# Selecting from films that contain mercury by ionisation energy

We now ask which of 9 films that contain mercury has an ionisation energy of 5.124 eV, within 0.030 eV, calculating the ionisation energy for one candidate at a time with PBEsol in Quantum ESPRESSO 7.5. Earlier calculations provide the band gap for each of the candidates, and we collect these values in the table that follows.

\begin{tabular}{lrrr}
\hline
candidate & crystal structure & film & band gap (eV) \\
\hline
Hg5Se4S(11-20) & R3m & 8.6 Å & 0.6 \\
Hg2P3Cl(001) & C2/c & 11.2 Å & 0.3 \\
HgPbTeS(11-20) & R3m & 9.6 Å & 1.1 \\
CdHgS2(11-20) & P3m1 & 4.1 Å & 1.9 \\
Hg5TeSe4(100) & I-4m2 & 6.6 Å & 0.5 \\
CdHg2Te3(010) & Imm2 & 20.8 Å & 0.3 \\
HgCdSe2(11-20) & P3m1 & 8.7 Å & 1.1 \\
Hg3SeS2(100) & I-4m2 & 8.4 Å & 0.6 \\
Be3HgSe2S2(11-20) & R3m & 5.5 Å & 1.5 \\
\hline
\end{tabular}

Earlier results for films that contain mercury show that those with a larger band gap mostly have a higher ionisation energy, and this guides our choice among the candidates. We start with Be3HgSe2S2(11-20), whose ionisation energy comes out as 5.740 eV. This is too high, so a crystal with a smaller band gap is chosen next: Hg5TeSe4(100), with a band gap of 0.5 eV. It gives 5.114 eV. The result lies close enough to the target of 5.124 eV, and this crystal is therefore the one sought.